Among 14 films that contain tungsten, the search looks for a surface energy of 1.253 J/m², within 0.080 J/m². Each candidate receives its own calculation with LDA in VASP.

Earlier calculations give the mean nearest-neighbour distance of each candidate, as the following table lists.

```
candidate      crystal structure   film  mean nearest-neighbour distance (Å)
W3Mo(010)                   Cmmm  4.4 Å                                 2.57
RuWN2(11-20)                P3m1  5.6 Å                                 1.95
WMoSi4(100)                 C2/m  3.9 Å                                 2.48
TaWN2(11-20)                P3m1  9.0 Å                                 1.99
TiWO4(100)                 I-4m2  7.7 Å                                 1.88
NbWMo(010)                  Fmm2  4.5 Å                                 2.58
WMo4(110)                   I4/m  9.9 Å                                 2.61
WMo2Si6(001)                C222  6.5 Å                                 2.51
W3Si4Ge2(110)               C2/m  7.6 Å                                 2.52
TaWMo(100)                  Fmm2  7.9 Å                                 2.59
TaV2W3(010)                 Cmmm  8.9 Å                                 2.62
Al2W(100)                   Cmmm  7.3 Å                                 2.63
IrWO4(010)                  Cmmm  6.6 Å                                 1.96
WMoN2(100)                  Pnnm  4.9 Å                                 2.07
```

Earlier results for films that contain tungsten show that those with a larger mean nearest-neighbour distance mostly have a higher surface energy. This guides the choice of candidates.

A calculation for WMo4(110), the first candidate, gives a surface energy of 3.554 J/m². The value is too high, so RuWN2(11-20), with a smaller mean nearest-neighbour distance of 1.95 Å, comes next and gives 1.853 J/m². Too high. A candidate with a smaller mean nearest-neighbour distance follows, namely TiWO4(100) at 1.88 Å, and yields 1.300 J/m². This matches the target of 1.253 J/m², and the search ends after three runs.